Finding the biaxial strain in the (100) plane that gives Mg5Zn2O7 (C2/m) a chosen band gap

Using PBE in GPAW 26.7.0, we look for the biaxial strain in the (100) plane that brings the band gap of Mg5Zn2O7 (C2/m) to 2.86 eV, within 0.02 eV. We can run calculations at -1.5, 0, +1.5 and +3 % and at no other settings.

The search begins with a run at 0 %, giving 2.77 eV. Too low, then, and with one run there is no telling which direction helps. A run at +3 % follows and yields 2.53 eV.

A linear estimate from the last two runs gives about −1.1 %. The nearest setting we can use is −1.5 %, and it yields 2.85 eV. This is within tolerance. The answer is −1.5 %, where the value is 2.85 eV, found after three runs.